How to screen chlorine-doped crystals that contain carbon for a target change in volume per atom

This search goes through 8 chlorine-doped crystals that contain carbon to find one with a change in volume per atom of 3.004 %, within 0.070 %. The change in volume per atom is calculated with PBEsol in GPAW 26.7.0, one candidate at a time.

Before we start, let's look at the distance to the site's neighbours of each candidate, as found in earlier calculations.

| candidate | crystal structure | defect | mean distance to neighbours (Å) |
|---|---|---|---|
| Al2CS | R3m | Cl-doped, cell of 28 atoms | 2.52 |
| SiC | wurtzite | Cl-doped, cell of 36 atoms | 2.40 |
| LiB3C3 | Amm2 | Cl-doped, cell of 28 atoms | 2.01 |
| WMo3C4 | P6_3/mmc | Cl-doped, cell of 32 atoms | 2.35 |
| TaNbC2 | P-3m1 | Cl-doped, cell of 32 atoms | 2.52 |
| Ge3C2S2 | P3 | Cl-doped, cell of 28 atoms | 2.54 |
| W2C | P-31m | Cl-doped, cell of 27 atoms | 2.32 |
| ZrHf2C3 | P-3m1 | Cl-doped, cell of 24 atoms | 2.50 |

Earlier results for chlorine-doped crystals that contain carbon show that those with a larger distance to the site's neighbours mostly have a smaller change in volume per atom. We can use this to guide the choice.

1. To start, we calculate Cl-doped Ge3C2S2 and obtain 1.937 %.
2. Because the result is too low, we choose Cl-doped SiC, whose distance to the site's neighbours of 2.40 Å is smaller. Its result is 3.469 %.
3. A straight line through the last two results puts the target at a distance to the site's neighbours of about 2.44 Å. Among the crystals left, Cl-doped ZrHf2C3 comes nearest (2.50 Å), and it gives 2.968 %.

That value is close enough to the target of 3.004 %, and this crystal is the one the search was after. It took three runs.